The aim is to find, among 11 crystals that contain selenium, one with a maximum zone-centre phonon frequency without LO shift of 162.5 cm⁻¹ (tolerance 8.0 cm⁻¹). Each candidate is calculated in turn with MACE-MPA-0+D3(BJ) in MACE 0.3.16. For guidance, the known mean atomic mass of every candidate is listed below.

```
candidate     structure  mean atomic mass (u)
ZnCd4TeSe4          R3m                    96
ZnSe        zinc blende                    72
TiSn2Se3S3         P3m1                    69
GaIn2Se2S            Cm                    82
Cd2TeSe           P-4m2                   108
AlIn2Se3             P1                    82
Al4Te2SeS          P3m1                    59
Be3Cd3Se5S         P3m1                    66
PtSnSe2S2          P2/m                    89
Bi4Se3S3           C2/m                   117
SrCa2Se3          P-3m1                    67
```

Among crystals that contain selenium, a higher mean atomic mass has mostly gone with a lower maximum zone-centre phonon frequency without LO shift in earlier results, so the search uses that.

First candidate: ZnSe, with a maximum zone-centre phonon frequency without LO shift of 205.4 cm⁻¹. Too high, so next a crystal with a higher mean atomic mass: GaIn2Se2S (82 u), which gives 282.9 cm⁻¹. GaIn2Se2S goes the wrong way relative to the trend. Mean atomic mass alone does not decide the outcome. Since the value is too high, a higher mean atomic mass is needed. ZnCd4TeSe4, with 96 u, gives 213.5 cm⁻¹. From a straight-line estimate the target should lie at a mean atomic mass of about 106 u. Next is Cd2TeSe (108 u), giving 163.0 cm⁻¹. That is close enough to 162.5 cm⁻¹ to be within the tolerance, so this crystal is the one sought.